We sought the pressure at which the density of Sc (hcp) reaches 3.276 g/cm³, within 0.010 g/cm³, using PET-OMat-S calculations in UPET. Runs are available at 0, 1.5, 3 and 4.5 GPa and at no other settings.

The first run, at 0 GPa, gives 3.026 g/cm³. Because pressure raises the density, a result that is too low points towards 1.5 GPa. The calculation at that setting gives 3.114 g/cm³. A linear estimate based on the last two points places the target near 4.3 GPa. We therefore ran at 4.5 GPa, the closest setting available, and obtained 3.272 g/cm³. With the target of 3.276 g/cm³ now matched within the tolerance, the search ends after three runs.